Calculations in VASP 6.6.1 with SCAN are used here. They should find the biaxial strain in the (001) plane at which Na4Br3Cl (Pm-3m) reaches a density of 3.097 g/cm³, within 0.008 g/cm³. Only a limited set of settings is available. It consists of -1, 0, +1 and +2 %.

Run one is at +1 %. It yields 3.043 g/cm³. Here the result is too low. It is known that stretching a crystal usually lowers its density. Following this, we try 0 %. It yields 3.098 g/cm³. The search ends at 0 %. Its value of 3.098 g/cm³ lies within the tolerance. Total: two runs. Interpolating between the runs, the value would be exactly 3.097 g/cm³ near +0.02 %.